Finding the thickness of a film with (11-20) faces that gives ZrHf (WC type) a chosen mean nearest-neighbour distance

For ZrHf (WC type), we need the thickness of a film with (11-20) faces at which its mean nearest-neighbour distance comes to 3.0679 Å within 0.0030 Å. We find it with PET-OMat-S runs in UPET. Only the settings 4.8, 6.4, 8 and 9.6 Å are available for runs.

The first run, at 9.6 Å, gives 3.0723 Å.

Since the opening run used a limiting setting and its value was too high, only one side is left to try. Running 8 Å next gives 3.0660 Å.

This lies within the tolerance of the target, so the search ends after two runs.